Searching crystals that contain scandium for a target elastic constant C12

The aim is to find, among 11 crystals that contain scandium, a crystal whose elastic constant C12 is 145.0 GPa within 3.0 GPa. Each candidate is calculated in turn with MACE-MPA-0 in MACE 0.3.16. Each candidate's formation energy is known from earlier calculations and appears in the following table.

```
candidate,structure,formation energy (eV/atom)
Sc2TiInO6,R3,-3.013
Sc3CuSe2S3,P-62m,-1.188
ScRhS,half-Heusler,-0.899
ScSbO4,I4_1/amd,-2.261
Mg2Sc6O,Fm-3m,-0.669
Ba3Sc2O6,I4/mmm,-3.169
LaScTa2O8,I-4,-3.302
Sc2Ga2As3N,I4/mmm,-0.625
ScAlO3,P3m1,-3.280
ScPdSi,P-62m,-0.980
YSc2AlN4,P4/mmm,-1.545
```

Earlier results for crystals that contain scandium show that those with a higher formation energy mostly have a lower elastic constant C12, and this guides the choice.

The search starts with ScPdSi, which gives 68.1 GPa.

Since the value is too low, LaScTa2O8 follows, with its lower formation energy of −3.302 eV/atom. The result is 146.2 GPa.

Its result matches the target of 145.0 GPa within the tolerance, and the search stops after two runs.